This search looks among 9 crystals of space group R-3c for one with a bulk modulus of 70.82 GPa, within 7.00 GPa. Candidates are calculated one by one with PET-OMAD-S in UPET 0.3.1. The volume per atom of every candidate is known from earlier calculations. We list them below.

```
candidate  volume per atom (Å³)
Pd2PtBi3                 22.233
Al2O3                     8.573
In2O3                    12.784
LuBO3                    11.592
AlCl3                    20.019
Ga2Se3                   21.306
NbAl5                    15.939
AlF3                     11.189
Ga2O3                     9.724
```

Earlier results for crystals of space group R-3c show a trend. Those with a larger volume per atom mostly have a lower bulk modulus. We use this to guide the choice.

In2O3 is the first candidate. It gives 160.21 GPa. The result is above the target. The next choice is Ga2Se3, with a larger volume per atom of 21.306 Å³. It gives 72.05 GPa. This is the crystal we were looking for. No more candidates are needed.